# Screening crystals of space group I4/mmm for a chosen volume per atom

The question in this part is which of 13 crystals of space group I4/mmm has a volume per atom of 14.2 Å³, within 0.6 Å³, where the volume per atom is calculated for one candidate at a time with PBE in VASP.

Since the mean atomic mass is already available for every candidate, it is given in the following table.

```
candidate  mean atomic mass (u)
Hf2SnS2                   108.0
Mo2Sn                     103.5
ZnGe2N2                    47.7
Sn4SeS3                    81.2
GeSn                       95.7
Sb2S                       91.9
NaEuC4                     37.2
HfTe2                     144.6
HfH8                       20.7
Si2As                      43.7
V3Br                       58.2
Ti4C3                      32.5
CuSn2                     100.3
```

Previous results for crystals of space group I4/mmm reveal a tendency for a higher mean atomic mass to accompany a larger volume per atom, and the candidates were chosen with this in mind. The first calculation was done for HfH8, and the result is 5.5 Å³. Since the result is too low, I chose a crystal with a higher mean atomic mass next, namely V3Br (58.2 u), and it gives 14.4 Å³. That is within the tolerance, which identifies this crystal as the one being searched for.